The aim was to find the pressure at which the lattice parameter b of Tl6SbAsO6 (Cm) reached 8.575 Å, within 0.020 Å. Calculations with PBE in VASP were used to answer this. The workflow allowed runs at 0, 1, 2 and 3 GPa and at no other settings.

A first calculation was made at 0 GPa. The result was 9.053 Å. The current value was too high, and pressure usually shortens the lattice parameters. Accordingly, 2 GPa was chosen as the next setting. Its run gave 8.684 Å.

A linear estimate from the last two runs put the target at about 2.6 GPa, so the next run was made at the nearest available setting, 3 GPa. It gave 8.572 Å. The result lay close enough to the target of 8.575 Å, so the search stopped here.

Each run from the steps above appears in the table below, listed in the order of execution.

```
pressure (GPa)  b (Å)
0               9.053
2               8.684
3               8.572
```